I had 10 crystals of space group P-4m2 that contain sulfur and wanted one with a lattice parameter a of 4.2622 Å, give or take 0.0300 Å. Using PET-MAD-S 1.6 in UPET, I calculated the lattice parameter a for one candidate after another.

I started from the known mean atomic mass of each candidate:

| candidate | mean atomic mass (u) |
|---|---|
| Cd2SeS | 83.96 |
| Cd2TeS | 96.12 |
| CdPbS2 | 95.93 |
| Mg2SeS | 39.91 |
| Zn2SeS | 60.45 |
| Hg2SeS | 128.05 |
| Hg6Te5S | 156.13 |
| Zn2TeS | 72.60 |
| BeHgS2 | 68.43 |
| Hg4Te3S | 152.15 |

Among crystals of space group P-4m2 that contain sulfur, earlier results suggest that a higher mean atomic mass mostly goes with a larger lattice parameter a. That gave me a way to choose.

I started with Cd2TeS, which gives 4.3839 Å.

The value is too high, so the next candidate has a lower mean atomic mass: Zn2TeS, at 72.60 u, giving 4.0663 Å.

Drawing a straight line through the last two results, I expect the target near a mean atomic mass of 87.11 u. The closest candidate left is Cd2SeS, at 83.96 u, which gives 4.2477 Å.

With this, the search is over: this crystal is the one I was after.